**Which of the crystals of space group C2 has the formation energy we need**

To find a crystal with a formation energy of -2.092 eV/atom (within 0.080 eV/atom) among 14 crystals of space group C2, I ran PBEsol calculations in VASP, one candidate after another. For guidance, the table below gives the known mean atomic mass of each candidate.

| candidate | mean atomic mass (u) |
|---|---|
| Na4TiSnO6 | 29.5 |
| AlInS2O | 44.4 |
| Ta3Si5Ge | 84.0 |
| Cd2Ge2AsP3 | 67.2 |
| KInP2O7 | 29.8 |
| Ge2Se3S | 69.0 |
| NaV2BiO7 | 40.5 |
| Si2GePbO8 | 38.7 |
| AlGa3Ag4S8 | 57.8 |
| MgAlInTe2S2 | 69.3 |
| Sb4Te3Se3 | 110.7 |
| SbAs | 98.3 |
| AlBN2 | 16.5 |
| W2MoSi3Ge3 | 85.1 |

Among crystals of space group C2, a higher mean atomic mass usually goes with a higher formation energy, at least in earlier results. That steered which candidates I picked. The first candidate was SbAs, with a formation energy of 0.049 eV/atom. Since the result is above the target, I picked Na4TiSnO6, whose mean atomic mass is lower, at 29.5 u. It came out at -2.131 eV/atom. So this is the crystal in question, and the search ended after two runs.